Question: which of 11 sheets that contain selenium has an electron affinity of 4.2 eV, within 0.1 eV? The electron affinity is calculated with LDA in CP2K, one candidate at a time. The crystal structures come from an earlier relaxation with r2SCAN+D3(BJ).

Earlier calculations give the band gap of each candidate:

| candidate | form | band gap (eV) |
|---|---|---|
| Sb6Te7Se2 | 2 layers | 0.5 |
| ZrSn3Se8 | 2 layers | 0.2 |
| Bi2Sb2Te5Se | 2 layers | 0.4 |
| InSe | 2 layers | 0.9 |
| MoSeS | 3 layers | 1.0 |
| ZrSeS | single layer | 0.5 |
| ScSiSe3 | 2 layers | 1.2 |
| GaSe | 2 layers | 1.4 |
| Mo5Te2Se8 | 2 layers | 1.1 |
| AgBiP2Se6 | 4 layers | 1.1 |
| AlIn3Se4 | single layer | 1.5 |

For sheets that contain selenium, earlier results indicate that the electron affinity is mostly smaller where the band gap is larger. The search uses this to decide which candidate to try.

1. The search starts with Bi2Sb2Te5Se. The result is 4.8 eV.
2. That is too high. So the next candidate has a larger band gap: InSe, with 0.9 eV. It gives 4.8 eV.
3. The result is above the target. ScSiSe3 has a larger band gap (1.2 eV) and is tried next. It gives 5.1 eV.
4. For ScSiSe3, the value moved the wrong way. The band gap is not the only factor. The search goes on. Since the result exceeds the target, the next candidate is chosen with a larger band gap. This is AlIn3Se4, with a band gap of 1.5 eV, and its calculation yields 3.9 eV.
5. A straight line through the last two results puts the target at a band gap of about 1.4 eV. Of the candidates left, GaSe comes nearest, with 1.4 eV. It gives 4.1 eV.

This is the one that was looked for, with the target of 4.2 eV met.